# The lattice parameter a of LiZnB2 (P-6m2) as a function of pressure

To establish the pressure that gives LiZnB2 (P-6m2) a lattice parameter a of 3.833 Å, within 0.006 Å, a series of PBE calculations is run in CP2K. Calculations are available only at 0, 2, 4 and 6 GPa.

The first run, at 0 GPa, gives 3.877 Å. Pressure usually shortens the lattice parameters, as is known. As the value so far is too high, the search continues with 4 GPa, which produces 3.817 Å. A linear estimate from the last two runs places the target at about 2.9 GPa. The run is made at 2 GPa, the nearest available setting, and gives 3.846 Å. Although 3.833 Å lies between the results for 2 GPa and 4 GPa, which are adjacent among the available settings, both results lie outside the tolerance. The best available setting is therefore 2 GPa, with 3.846 Å. Linear interpolation between the two gives approximately 2.9 GPa as the point where the target would be met.

All runs are listed in the following table in the order of their execution.

```json
[
  {"pressure (GPa)": 0, "a (Å)": 3.877},
  {"pressure (GPa)": 4, "a (Å)": 3.817},
  {"pressure (GPa)": 2, "a (Å)": 3.846}
]
```